Calculations with PBE in GPAW 26.7.0 are used to find out which strain along [001] under uniaxial stress brings the volume per atom of Al2Au (antifluorite) to 18.643 Å³, to within 0.006 Å³. It should be kept in mind that runs are possible only at -1.5, -0.75, 0, +0.75 and +1.5 %.

The first run, at 0 %, gives 18.611 Å³.

Because stretching a crystal usually gives it more volume, and the value at this point is too low, it makes sense to move to +0.75 %. This run gave 18.642 Å³.

This meets the target of 18.643 Å³ within the tolerance, and the search ends.